### Searching crystals of space group P-43m for a target elastic constant C12

The goal is to find, among 12 crystals of space group P-43m, one with an elastic constant C12 of 171 GPa ± 2 GPa. Each candidate is calculated with LDA in GPAW. Previous calculations provide the formation energy of every candidate, as listed below.

| candidate | formation energy (eV/atom) |
|---|---|
| Au4BrN | 0.58 |
| Si4Ge3C | 0.21 |
| TaSi3Ge4 | 0.43 |
| AlGa3P4 | -0.44 |
| Cu3PSe4 | -0.12 |
| SnC7 | 1.30 |
| NbCu3S4 | -0.70 |
| Si7Sn | 0.07 |
| Si7Ge | 0.01 |
| Cu3SbTe4 | 0.05 |
| AlB3P4 | -0.23 |
| In4SbP3 | -0.16 |

In earlier results for crystals of space group P-43m, the elastic constant C12 is mostly higher where the formation energy is higher. The search relies on this within these crystals.

Starting with Cu3PSe4, we obtain an elastic constant C12 of 71 GPa. Since the value is too low, we choose SnC7, whose formation energy is higher at 1.30 eV/atom. The result is 172 GPa. It is the crystal that was looked for, found after two runs.